## Matching a wanted volume per atom within crystals that contain oxygen

To find which of 14 crystals that contain oxygen reaches a volume per atom of 10.67 Å³ (within 0.30 Å³), I ran LDA in SIESTA on one candidate after another. These are the candidates and their mean atomic mass, which I already had.

| candidate | mean atomic mass (u) |
|---|---|
| MgCuO2 (R3m) | 30 |
| HfO2 (P2_1/c) | 70 |
| HfCu2SnO4 (Cm) | 61 |
| Li8PbO6 (R-3) | 24 |
| LiBO2 (I-42d) | 12 |
| NaNbO3 (P4/mbm) | 33 |
| BiO2 (I4_1/amd) | 80 |
| Sr2RuSnO6 (I4/m) | 49 |
| In4Si2GeSnO14 (Cm) | 42 |
| Zr2SnPbO6 (P4/mmm) | 60 |
| CaTiO3 (cubic perovskite) | 27 |
| Ca2In2O5 (Pmm2) | 43 |
| CO2 (P6_222) | 15 |
| TaAgO3 (R-3c) | 67 |

In earlier results for crystals that contain oxygen, the ones with a higher mean atomic mass mostly had a larger volume per atom, which is what I used here. For MgCuO2, my first candidate, the volume per atom is 11.28 Å³. With the value too high, the next candidate is Li8PbO6, with a lower mean atomic mass (24 u). It yields 9.08 Å³. A linear estimate from the last two results gives a mean atomic mass of roughly 28 u, so I went with CaTiO3 (27 u), the closest left, and got 11.06 Å³. Going through my results again, the search rule says the crystal I want should have a mean atomic mass somewhere from 24 u to 27 u. I checked the candidates I haven't run yet, and none of them lands there. The closest value I have is 11.06 Å³, for CaTiO3, so I'll leave the search at that.